Using PBE in GPAW, we searched for the biaxial strain in the (0001) plane at which the density of AlGaSbAs (P3m1) came to 4.58 g/cm³, within 0.01 g/cm³. Calculations could be done only for the settings -1.5, -1, -0.5 and 0 %, and no values between or beyond these were available.

A first run was made at 0 %. It gave 4.51 g/cm³. At this point the value was too low. From physics, stretching a crystal usually lowers its density. Following this, -1 % was run next and gave 4.58 g/cm³. This met the target of 4.58 g/cm³ within the tolerance, so the search was complete.